Selecting from crystals that contain chlorine by density

The target is a density of 5.2 g/cm³ within 0.2 g/cm³. Candidates are 13 crystals that contain chlorine, calculated successively with PBE+D3(BJ) in CP2K.

Already known for all candidates is the mean atomic mass, shown below.

| candidate | mean atomic mass (u) |
|---|---|
| CsRbSr2Cl6 (Amm2) | 60.6 |
| K2ClF (Pma2) | 33.2 |
| Ca2CuCl2O2 (I4/mmm) | 35.2 |
| Ag2ClF (P4/mmm) | 67.5 |
| BaCl2 (fluorite) | 69.4 |
| CdCl2 (R-3m) | 61.1 |
| Au2ICl (Amm2) | 139.1 |
| NaInCl4 (R-3m) | 46.6 |
| BaSnNCl (R3m) | 76.4 |
| Ba2Cl3F (Pmc2_1) | 66.7 |
| NaCl (P6_3/mmc) | 29.2 |
| RbCl (CsCl type) | 60.5 |
| AuBiCl4 (Cmmm) | 91.3 |

For crystals that contain chlorine, earlier results link a higher mean atomic mass mostly to a higher density. This guides the selection.

Ba2Cl3F is tried first, with a density of 4.1 g/cm³. This is too low, so a crystal with a higher mean atomic mass follows: AuBiCl4 (91.3 u), giving 5.3 g/cm³. This crystal fulfils the requirement, and the search is complete after two runs.